# Looking through crystals of space group Pm for the right minimum direct gap

Target: a minimum direct gap of 0.5 eV, within 0.1 eV, among 16 crystals of space group Pm. Each candidate is calculated separately with vdW-DF-C09 in SIESTA 5.4.2.

We already have the volume per atom for all candidates from earlier calculations:

| candidate | volume per atom (Å³) |
|---|---|
| Sn4Se3S | 25.925 |
| Ge5SnN8 | 13.136 |
| ScNbP2I2 | 26.904 |
| TaNb2VO10 | 13.429 |
| HfGe5N8 | 13.331 |
| MgZn2CdO4 | 13.415 |
| Ta3VO10 | 13.381 |
| BaSrTi2O6 | 12.284 |
| SiGe5N8 | 12.305 |
| TaSbO5 | 14.082 |
| Ta3VS10 | 25.963 |
| MoTeSe | 22.956 |
| TaNb2PO10 | 13.008 |
| ScSb3Te5Se | 30.882 |
| Zn2CdSnO4 | 13.469 |
| Ge4Se3S | 22.165 |

Guide for the choice: in earlier results for crystals of space group Pm, those with a larger volume per atom mostly have a smaller minimum direct gap. Starting with BaSrTi2O6, the calculated minimum direct gap is 2.2 eV. That's too high, so next is a crystal with a larger volume per atom: ScSb3Te5Se, at 30.882 Å³. It gives 0.5 eV. So this crystal is the one, and no further candidates need checking.